**Strain along [0001] under uniaxial stress needed for a chosen uniaxial stress in Ti2NbN3 (P-3m1)**

Which strain along [0001] under uniaxial stress brings the uniaxial stress of Ti2NbN3 (P-3m1) to -4.83 GPa? We accept results within 0.50 GPa. Each run is done with VASP 6.6.1 at the PBE level. The list of possible settings is fixed: -1.5, -0.75, +0.75 and +1.5 %. Runs at other settings are not possible.

Run 1 is at +0.75 % and gives 2.52 GPa. The last result is too high. The relevant physics is that more stretching needs more tensile stress. -1.5 % lies on the side this suggests. Its result is -5.02 GPa. This matches -4.83 GPa within the tolerance. No further runs are needed. If exactly -4.83 GPa is needed, interpolation points to about -1.443 %.